This page tracks a search among 11 crystals of space group R3m. The goal is a minimum optical phonon frequency of 92 cm⁻¹, give or take 5 cm⁻¹. Candidates are calculated one by one with PET-MAD-S 1.6 in UPET 0.3.1.

For each candidate, the bulk modulus is known from earlier calculations. The table lists these values.

| candidate | bulk modulus (GPa) |
|---|---|
| Ga7Sb5As2 | 53 |
| SnPb3Te2Se2 | 41 |
| BaPH | 36 |
| Ge9C | 74 |
| Ge2SnN4 | 212 |
| AlIn3Sb2As2 | 51 |
| TiAlCN | 273 |
| AlSbPN | 79 |
| HfNbSiC | 167 |
| LuAuPF | 152 |
| Y2ScInN4 | 166 |

The choice is guided by earlier results for crystals of space group R3m. They show that a higher bulk modulus mostly comes with a higher minimum optical phonon frequency. For Ge9C, the first candidate, we get 49 cm⁻¹. Too low. We move to a higher bulk modulus and try LuAuPF (152 GPa). The result is 78 cm⁻¹. Drawing a straight line through the last two results gives a bulk modulus of about 190 GPa. We pick Ge2SnN4, whose bulk modulus of 212 GPa is closest. It gives 130 cm⁻¹. From a linear estimate, the target sits at a bulk modulus of about 168 GPa. HfNbSiC (167 GPa) is the closest candidate left. We get 145 cm⁻¹. With HfNbSiC, the value moved away from the target. This shows that the bulk modulus is only a rough guide. Since the value is too high, we look for a lower bulk modulus. Y2ScInN4 has 166 GPa. It gives 95 cm⁻¹. This crystal matches the target within the tolerance. The search is done.